We look for a crystal with an elastic constant C13 of 59 GPa, within 8 GPa. There are 13 crystals of space group P-3m1 to choose from. Each candidate is calculated on its own, with SevenNet-0 in SevenNet.

We already know the volume per atom of every candidate from earlier calculations:

\begin{tabular}{lr}
\hline
candidate & volume per atom (Å³) \\
\hline
Sc3C2I & 16.72 \\
HfTa2C3 & 11.64 \\
Ba3Ti2SnO9 & 13.63 \\
Sc3C2F & 13.08 \\
Nb4CN3 & 11.37 \\
VMnBi2 & 23.02 \\
AlCoRh2 & 13.13 \\
CaCu2Se2 & 19.94 \\
Sc3C2Cl & 14.63 \\
YbYAl2O6 & 12.09 \\
Ti5NbN6 & 9.86 \\
Sc3C2Br & 15.67 \\
VWN2 & 9.51 \\
\hline
\end{tabular}

This rule holds for crystals of space group P-3m1 in earlier results: if the volume per atom is larger, the elastic constant C13 is mostly lower. It guides the search.

We start with Ti5NbN6. Its elastic constant C13 comes out as 226 GPa.

The result is too high, so we go to a larger volume per atom. The next candidate is CaCu2Se2 (volume per atom 19.94 Å³). We get 43 GPa.

The result is too low, so we go to a smaller volume per atom. The next candidate is Sc3C2I (volume per atom 16.72 Å³). We get 45 GPa.

Too low. We move to a smaller volume per atom and choose Sc3C2Br, whose volume per atom is 15.67 Å³. The result is 41 GPa.

Against the rule of thumb, Sc3C2Br moves us away from the target. The volume per atom is clearly not all that counts. The search continues. Since the result is too low, we choose Sc3C2Cl, whose volume per atom of 14.63 Å³ is smaller. The calculation gives 56 GPa.

This is the crystal we were looking for.